Searching crystals of two elements for a chosen cohesive energy

To find a crystal with a cohesive energy of 3.252 eV/atom, within 0.050 eV/atom, among 11 crystals of two elements, we calculate the cohesive energy of the candidates one by one, with AFQMC in the unnamed code with VASP 6.6.1. For the structures themselves we relied on a previous relaxation with r2SCAN+D3(BJ).

Each candidate's mean atomic mass is known in advance. Here they are.

<table>
<tr><th>candidate</th><th>structure</th><th>mean atomic mass (u)</th></tr>
<tr><td>SiSe2</td><td>CdI2 type</td><td>62.01</td></tr>
<tr><td>SiS2</td><td>CdI2 type</td><td>30.74</td></tr>
<tr><td>SO2</td><td>Aea2</td><td>21.35</td></tr>
<tr><td>InS</td><td>R3m</td><td>73.44</td></tr>
<tr><td>CS2</td><td>rutile</td><td>25.38</td></tr>
<tr><td>GeO2</td><td>CdI2 type</td><td>34.88</td></tr>
<tr><td>InSe</td><td>R3m</td><td>96.90</td></tr>
<tr><td>SiS2</td><td>Ibam</td><td>30.74</td></tr>
<tr><td>CO2</td><td>rutile</td><td>14.67</td></tr>
<tr><td>GeS2</td><td>P4_2/nmc</td><td>45.58</td></tr>
<tr><td>SiS2</td><td>P4_2/nmc</td><td>30.74</td></tr>
</table>

For crystals of two elements, earlier results suggest that where the mean atomic mass is higher, the cohesive energy is mostly lower. That points us toward the next candidate.

Our first choice is SO2. The result is 3.904 eV/atom. That is too high, so we turn to a crystal with a higher mean atomic mass: GeS2, whose mean atomic mass is 45.58 u. It gives 3.737 eV/atom. We are above the target, so we move to a higher mean atomic mass and take InS (73.44 u). The result is 3.503 eV/atom. Since the value is too high, we pick a candidate with a higher mean atomic mass. That is InSe, at 96.90 u, which yields 3.257 eV/atom. So this is the crystal in question, and no further candidates need to be checked.